The biaxial strain in the (001) plane at which the mean nearest-neighbour distance of ScN (rock salt) equals 2.2270 Å, to within 0.0010 Å, is found by calculations in VASP 6.6.1 with PBEsol. Only the following settings are available for calculation: 0, +0.8, +1.6 and +2.4 %.

A first calculation at 0 % returns 2.2363 Å. The first run lies at a limit of the range, and its result is too high. Only one direction is left. The run at +1.6 % gives 2.2191 Å. The linear estimate from the last two runs is about +0.87 %. The next run is at the nearest setting, +0.8 %, and gives 2.2275 Å. The result lies within the tolerance, and the search stops here, after three runs.